Search over thickness of a film with (11-20) faces for a set surface energy in HfWN2 (P-6m2)

This brief seeks the thickness of a film with (11-20) faces that brings the surface energy of HfWN2 (P-6m2) to 2.64 J/m² within 0.01 J/m², using PBEsol in Quantum ESPRESSO 7.5. No settings other than 4.4, 5.8, 7.3 and 8.8 Å are available for calculation.

The search starts at 7.3 Å, which gives 2.67 J/m².

As the value is too high and the direction is not yet known, the next run is at 8.8 Å. It yields 2.64 J/m². This is within the tolerance, so the search ends.